Question: which of 11 crystals that contain silver has a formation energy of -1.20 eV/atom, within 0.05 eV/atom? The formation energy is calculated with PBE+D4 in VASP, one candidate at a time. Known mean atomic mass for each candidate:

| candidate | mean atomic mass (u) |
|---|---|
| GaAgTeSe (P4/mmm) | 96 |
| Li2AgSb (Heusler) | 61 |
| InCuAgAu (P4/mmm) | 121 |
| AgAuO (Cmme) | 107 |
| KAgCl2 (P-3m1) | 54 |
| AgHF2 (R-3m) | 37 |
| Ag6Br3N (Fm-3m) | 90 |
| KAgI2 (P-3m1) | 100 |
| Ag3Br2Cl (P-3m1) | 86 |
| InAgAu2 (Pmm2) | 154 |
| InCu2Ag (P4/mmm) | 87 |

Among crystals that contain silver, those with a higher mean atomic mass mostly have a higher formation energy. The search uses this. Run 1 is KAgI2. Its formation energy comes out as -1.00 eV/atom. Above the target. A lower mean atomic mass is needed, so InCu2Ag comes next, with 87 u. Its result is 0.04 eV/atom. The result for InCu2Ag moved away from the target, against the rule of thumb. So the mean atomic mass is not all that counts. The search goes on. Being too high, the value calls for a lower mean atomic mass. For AgHF2, with 37 u, the result is -1.27 eV/atom. The last two results, joined by a straight line, point to a mean atomic mass of about 40 u. KAgCl2, at 54 u, is the closest left. It gives -1.20 eV/atom. That matches -1.20 eV/atom. Search done after four runs.